### Finding the biaxial strain in the plane normal to [001] at which AlAs (wurtzite) reaches a target volume per atom

At what biaxial strain in the plane normal to [001] is the volume per atom of AlAs (wurtzite) 22.49 Å³, to within 0.02 Å³? We find out with PBEsol calculations in the unnamed code. Runs are possible only at -1.05, -0.34, -0.29 and 0 %.

The first run, at 0 %, gives 22.84 Å³. With the value too high, the search turns to -0.29 %, because stretching a crystal usually gives it more volume. The run gives 22.74 Å³. A linear estimate places the target at about -1.015 %. Since -1.05 % is the nearest available setting, the next run uses it and gives 22.48 Å³. The result is close enough to the target of 22.49 Å³. The search stops here.

The following table gives every run, in the order it was made.

```
strain (%),volume per atom (Å³)
0,22.84
-0.29,22.74
-1.05,22.48
```